# Search over strain along [0001] under uniaxial stress for a specified mean nearest-neighbour distance of GeC (P6_3mc)

We require the strain along [0001] under uniaxial stress that brings the mean nearest-neighbour distance of GeC (P6_3mc) to 1.942 Å (tolerance 0.002 Å). Runs were made with Quantum ESPRESSO 7.5 at the PBEsol level. For this study, calculations are possible at -4.5, -3, -1.5 and 0 % and at no other setting.

The first run, at 0 %, gives 1.974 Å.

The result stands too high, and stretching a crystal usually moves its atoms apart. On that basis -3 % is chosen next and gives 1.942 Å.

That lies within tolerance, and no further runs are needed.